At which biaxial strain in the (0001) plane does Zr (hcp) reach a maximum zone-centre phonon frequency without LO shift of 175.6 cm⁻¹, within 0.8 cm⁻¹? We answer that by running PBEsol calculations in GPAW 26.7.0. We can only run it at -3.6, -2.4, -1.2 and 0 %, so those are the settings to pick from.

Our first run is at 0 %, and it comes out at 163.3 cm⁻¹. Too low on the first try, and that was at the end of the range, so there is nothing further in that direction. We go to -2.4 %, which comes out at 175.2 cm⁻¹. This result meets the target within the tolerance, and with two runs made, we're finished.